**Matching a wanted minimum direct gap across crystals that contain gallium**

We search 10 crystals that contain gallium for a minimum direct gap of 1.6 eV, allowing 0.1 eV. One candidate at a time is calculated with r2SCAN+rVV10 in the unnamed plane-wave code.

The mean atomic mass of each candidate is already known and is listed below.

| candidate | structure | mean atomic mass (u) |
|---|---|---|
| GaS | R-3m | 51 |
| Ga2GeSb2S7 | P3m1 | 57 |
| Ga2Cu2Se3S | C2 | 67 |
| Sc4GaN5 | C2/m | 32 |
| GaInSbAs | R3m | 95 |
| AlGaSbAs | R3m | 73 |
| AlGa5P6 | R3 | 47 |
| GaAlN2 | P-4m2 | 31 |
| GaAg2BS4 | I-4 | 53 |
| GaGeBi3Se7 | P3m1 | 110 |

Guide for the search: in earlier results for crystals that contain gallium, a higher mean atomic mass mostly came with a smaller minimum direct gap.

1. The first candidate is Ga2GeSb2S7, with a minimum direct gap of 0.9 eV.
2. This is too low, so the next candidate has a lower mean atomic mass: Sc4GaN5, at 32 u. It gives 1.6 eV.

The match is within the tolerance, so the search over crystals is complete.